Here we search 12 crystals that contain boron for a minimum direct gap of 3.016 eV, allowing 0.100 eV. The calculations use LDA in ABINIT and treat one candidate at a time. All structures had first been relaxed with r2SCAN+rVV10, and the calculations were then done on those structures.

Each candidate comes with a known mean atomic mass, listed here.

| candidate | mean atomic mass (u) |
|---|---|
| B2O3 (R-3c) | 13.9 |
| BS (R-3m) | 21.4 |
| AlB2N3 (Cm) | 15.1 |
| GaBP2 (P-6m2) | 35.6 |
| AlB2N3 (C2/m) | 15.1 |
| AlBN2 (Pmma) | 16.5 |
| AlBN2 (Aem2) | 16.5 |
| BN (R3m) | 12.4 |
| GaBN2 (P3m1) | 27.1 |
| InBN2 (Aem2) | 38.4 |
| GaBN2 (Pmma) | 27.1 |
| BN (P6_3/mmc) | 12.4 |

For crystals that contain boron, earlier results suggest a simple trend: the mean atomic mass and the minimum direct gap tend to move in opposite directions, so a higher mean atomic mass mostly means a smaller minimum direct gap. We let this trend guide the search.

We start the search with InBN2 and obtain 2.031 eV. Since the value is too low, the next candidate should have a lower mean atomic mass. We take GaBN2 (P3m1), with 27.1 u, which gives 0.962 eV. The result for GaBN2 (P3m1) moved away from the target, against the rule of thumb, so the mean atomic mass is not all that counts. We continue the search. Since the value is too low, the next candidate should have a lower mean atomic mass. We take BN (R3m), with 12.4 u, which gives 4.584 eV. That lies above the target, so we look for a higher mean atomic mass. The choice is BS, whose mean atomic mass is 21.4 u, and the result is 3.021 eV. That matches the target of 3.016 eV, so this is the crystal we wanted, and the search is complete after four runs.